The search covers 11 crystals of three elements, with a target mean nearest-neighbour distance of 2.7246 Å and a tolerance of 0.0300 Å. Calculations are made with WC in Quantum ESPRESSO 7.5, one candidate at a time. For each candidate, the known mean atomic mass is given in the following table.

```
candidate,mean atomic mass (u)
Hf2GeSn (R3m),137.08
AlCo2Ag (P-6m2),63.18
MgZnSe2 (P-4m2),61.91
Zn3CdO4 (Amm2),46.57
ScPtSb (half-Heusler),120.60
KSbF6 (Fm-3m),34.36
ZrTiO4 (I-4m2),33.85
Ti3AlC (Pm-3m),36.52
ZrRu2Sn (Heusler),103.02
ZnIr2B2 (I4/mmm),94.29
InCuO2 (P6_3/mmc),52.59
```

The choice is guided by a trend seen in earlier results for crystals of three elements: the mean atomic mass and the mean nearest-neighbour distance mostly rise together.

A mean nearest-neighbour distance of 2.2441 Å is obtained for Ti3AlC, the first candidate.

Too low. A higher mean atomic mass is chosen next, that of ZnIr2B2 (94.29 u), which yields 2.2217 Å.

ZnIr2B2 does not follow the rule of thumb, as its result moved away from the target. The mean atomic mass thus does not account for everything, and the search is continued. Since the value is too low, Hf2GeSn is calculated next for its higher mean atomic mass of 137.08 u. The result is 2.7543 Å.

This matches 2.7246 Å within the tolerance, so the search is concluded with this crystal.